The aim is a minimum direct gap of 1.09 eV (tolerance 0.01 eV) for ZnSe (wurtzite), to be reached by adjusting the biaxial strain in the (0001) plane. All runs are carried out with GPAW 26.7.0 at the PBEsol level. Only the settings 0, +1, +2 and +3 % can be used for runs.

Starting at 0 %, the calculation yields 1.30 eV.

At the outermost setting used in the first run, the value came out too high, which leaves only the settings on one side. Of these, +2 % is taken next and gives 1.19 eV.

The last two runs, joined by a straight line, put the target at roughly +3.8 %. The run is made at +3 %, the nearest available setting, and gives 1.09 eV.

With this result inside the tolerance, the search is complete after three runs.